## The transverse speed of sound of crystals that contain aluminium: selecting a candidate with a desired value

The search covers 15 crystals that contain aluminium, of which one with a transverse speed of sound of 1.425 km/s, to within 0.050 km/s, is required. Each candidate is calculated individually with PET-OMat-S in UPET. Previous calculations supply the following values of the mean nearest-neighbour distance for the candidates.

| candidate | mean nearest-neighbour distance (Å) |
|---|---|
| AlGa2As2N (Cm) | 2.133 |
| ScAl2In3N6 (P2/m) | 2.191 |
| Y3AlIn2N6 (P31m) | 2.090 |
| Sc4AlGa3N8 (P3m1) | 2.009 |
| Al5Cu4Au (Cm) | 2.484 |
| Al5InP6 (Cm) | 2.391 |
| MgMn6Al2GaAs3 (P-6m2) | 2.558 |
| AlIn3Au2 (Cmmm) | 2.743 |
| Al3Co8Si5 (P1) | 2.314 |
| Al2CoCu (Pmc2_1) | 2.466 |
| Al3Ni4Sn (Im-3m) | 2.565 |
| AlCo4W (F-43m) | 2.448 |
| Ti2Al2Ni2CuRu (P4mm) | 2.575 |
| Sc3Al3GaIn4BN12 (P3) | 1.931 |
| Al3GaSbAs3 (Amm2) | 2.512 |

Earlier results for crystals that contain aluminium show that those with a larger mean nearest-neighbour distance mostly have a lower transverse speed of sound, and this guides the choice of candidates.

For Al5Cu4Au, the first candidate, the calculation yields 2.771 km/s. To lower the result, the search moves to a larger mean nearest-neighbour distance, selecting AlIn3Au2 (2.743 Å). The value obtained is 1.444 km/s. With this value, the crystal meets the target of 1.425 km/s and the search is complete after two runs.